Au5Sn (R32): adjusting biaxial strain in the (0001) plane to reach a set strain normal to the plane

This search aimed to find the biaxial strain in the (0001) plane that brings the strain normal to the plane of Au5Sn (R32) to −2.024 %, within 0.400 %. All runs used r2SCAN in the unnamed plane-wave code. Calculations could be set up at -3, -1.5, +1.5 and +3 % and at no other settings.

We started at −1.5 %, which gave 1.782 %. Because a crystal that is stretched in a plane usually gets thinner across it and the last result was too high, the next setting followed directly: +1.5 %. Its run gave −1.786 %. This was within the tolerance, so the search ended after two runs.